**Finding a crystal with a wanted defect formation energy among indium vacancies**

Here we look for a crystal with a defect formation energy of 5.45 eV, within 0.20 eV, among 13 indium vacancies. One candidate at a time is calculated with MACE-MPA-0+D3(BJ) using MACE 0.3.16.

Earlier calculations give the outward shift of the neighbours of each candidate, listed in the table below.

```
candidate     crystal structure                                                                                        defect  mean outward shift of neighbours (Å)
Ga2In3N5                    R3m                                                    In vacancy (site 3 of 3), cell of 29 atoms                                 0.040
GaIn3Te4                   P3m1                                                    In vacancy (site 1 of 3), cell of 31 atoms                                -0.597
In2O3                      R-3c                                                                  In vacancy, cell of 29 atoms                                 0.177
Ga2In3Sb2As3                R3m                                          In vacancy (next to 1 As and 3 Sb), cell of 29 atoms                                -0.517
Al2GaInO6                    R3                                                                  In vacancy, cell of 39 atoms                                 0.057
GaIn3P4                      Cm                                                    In vacancy (site 2 of 3), cell of 31 atoms                                -0.280
GaInCu2O4                 P-3m1                                                                  In vacancy, cell of 31 atoms                                 0.086
InGaZnO4                    R3m                                                                  In vacancy, cell of 27 atoms                                 0.264
In2SbAs                    P3m1  In vacancy (next to 3 As and 1 Sb), +1% biaxial strain in the (0001) plane, cell of 35 atoms                                -0.272
Y2InN3                     Immm                                                                  In vacancy, cell of 29 atoms                                 0.159
Ga2InP3                  P6_3mc                                                                  In vacancy, cell of 35 atoms                                -0.375
InCuO2                 P6_3/mmc                                                                  In vacancy, cell of 31 atoms                                 0.151
Al3In2SbAs4                 R3m                                          In vacancy (next to 3 As and 1 Sb), cell of 29 atoms                                -0.414
```

For indium vacancies, earlier results show a common pattern: when the outward shift of the neighbours is larger, the defect formation energy is mostly higher as well. Let's use that to pick candidates.

We begin with the In vacancy in InGaZnO4. Its calculated defect formation energy is 8.25 eV. The value lies above the target. A crystal with a smaller outward shift of the neighbours is therefore next: the In vacancy in Ga2In3N5, whose outward shift of the neighbours is 0.040 Å. It gives 5.57 eV. That value is close enough to the target of 5.45 eV, and this crystal is the one the search was after. It took two runs.